Using VASP 6.6.1 and PBEsol, we search for the thickness of a film with (10-10) faces at which ScCuSi (P-62m) reaches a work function of 3.346 eV within 0.008 eV. Calculations are available only at the following settings: 5.5, 11, 16.4 and 21.9 Å.

Starting at 21.9 Å, the calculation yields 3.194 eV.

Since the opening run sat at an end of the available settings and fell short of the target, the search can move in one direction only. The next candidate is 16.4 Å, which yields 3.197 eV.

The last step helped but did not go far enough. At 11 Å the result is 3.224 eV.

The direction was right, the distance too short. Going on to 5.5 Å yields 3.346 eV.

This is within the tolerance, so the search ends.